## Searching films that contain phosphorus for a set electron affinity

We searched 9 films that contain phosphorus for an electron affinity of 4.17 eV within 0.02 eV, running PBE in VASP on one candidate at a time. Earlier calculations had given the band gap for every candidate, as listed below.

```
candidate         crystal structure    film  band gap (eV)
MgSiP2(010)                  Pna2_1   8.1 Å            1.6
Mg3PN(100)                     Pnma   8.9 Å            1.0
BaPSe3(010)                  P2_1/c   8.1 Å            0.1
Al3InSb2P2(010)                  Cm  10.6 Å            0.9
In4AsP2N(11-20)                 R3m   6.1 Å            0.5
Al2GaP3(010)                     Cc  17.5 Å            1.2
Al6As5P(10-10)                 P31m  12.0 Å            1.6
AlGaSbP(11-20)                 P3m1   8.3 Å            1.2
AlIn2As2P(11-20)               P3m1   6.3 Å            0.6
```

We relied on a trend seen earlier for films that contain phosphorus, where those with a larger band gap mostly had a smaller electron affinity.

We started with Mg3PN(100), which gave 2.40 eV. To bring the value up, we picked BaPSe3(010), with a smaller band gap of 0.1 eV, and obtained 4.18 eV. This was the crystal the search had been looking for, found after two runs.